This section reports on a search for the biaxial strain in the (001) plane at which In3Sb2As (I-4m2) attains a volume per atom of 32.876 Å³, with a tolerance of 0.030 Å³. All runs use PET-MAD-S 1.6 in UPET. The available settings are limited to 0, +0.75, +1.5 and +2.25 %, and calculations at intermediate values are not possible.

The initial run was made at 0 % and produced 32.655 Å³. Because stretching a crystal usually gives it more volume, a value that is too low indicates which side of the range to pursue. The run at +0.75 % was chosen on that basis and yields 32.863 Å³. The result is within the tolerance, so no further runs are required.